# Locating a crystal with a given electron affinity among single layers

Here the search runs over 13 single layers, seeking an electron affinity of 5.231 eV within 0.100 eV. We compute one candidate at a time, with PBE in GPAW.

The following table collects the band gap of the candidates, as found in earlier calculations.

```
candidate      band gap (eV)
TiSn2Se6                0.00
BiBr3                   2.97
LiGaBr4                 2.09
Sn2Pb2S3O               1.76
CdCoBr4                 0.45
In2TlI3                 2.25
GaCl3                   3.83
GaAgBr4                 1.41
In2PBr                  0.30
ZrHfBr2N2               1.80
AlGaIn2Te2Se2           0.47
ZrTiPtS6                0.92
Bi5SbTe9                0.86
```

We choose with a rule drawn from earlier results for single layers: a larger band gap mostly means a smaller electron affinity.

1. The first candidate is BiBr3, with an electron affinity of 4.308 eV.
2. That is too low, so next we take a crystal with a smaller band gap: ZrHfBr2N2, whose band gap is 1.80 eV. It gives 4.512 eV.
3. To bring the value up, we pick ZrTiPtS6, whose band gap of 0.92 eV is smaller. This yields 5.246 eV.

That matches 5.231 eV within the tolerance, so this crystal is the one sought, found after three runs.